This experiment searches 13 copper-doped crystals for a substitution energy of 12.02 eV, allowing 0.10 eV either way. Each candidate is calculated separately with PBEsol, using VASP.

The table below summarises the distance to the site's neighbours for each candidate, taken from earlier calculations.

```
candidate,crystal structure,defect,mean distance to neighbours (Å)
Fe2As,P4/nmm,"Cu-doped, cell of 24 atoms",2.5149
Mg2Zn4Se3S3,P3m1,"Cu-doped, cell of 36 atoms",2.3340
NiAs2,Pnnm,"Cu-doped, cell of 24 atoms",2.4253
CrAgSe2,R3m,"Cu-doped, cell of 28 atoms",2.4993
ZnSnO3,R-3,"Cu-doped, cell of 40 atoms",2.1327
HfO2,P2_1/c,"Cu-doped, cell of 24 atoms",2.1317
CoNiSi4,Pmmn,"Cu-doped, cell of 24 atoms",2.3719
LaMg2Al3,P6/mmm,"Cu-doped, cell of 36 atoms",2.6841
AlAg,R-3m,"Cu-doped, cell of 32 atoms",2.7856
ZnS,P6_3mc,"Cu-doped, +1.6% biaxial strain in the (0001) plane, cell of 32 atoms",2.2920
MgZn3Se2S2,P3m1,"Cu-doped, cell of 32 atoms",2.3704
KNa2BN2,I4/mmm,"Cu-doped, cell of 30 atoms",2.1926
ZnSnP2,I-42d,"Cu-doped, cell of 32 atoms",2.2663
```

A guide for the search comes from earlier results for copper-doped crystals. Within this group, a larger distance to the site's neighbours mostly goes with a lower substitution energy. The first run is for Cu-doped KNa2BN2 and gives 1.16 eV. Since the value is too low, the next crystal should have a smaller distance to the site's neighbours. The choice is Cu-doped HfO2, at 2.1317 Å, and it yields 11.99 eV. This crystal is the one that was looked for, so the search ends here.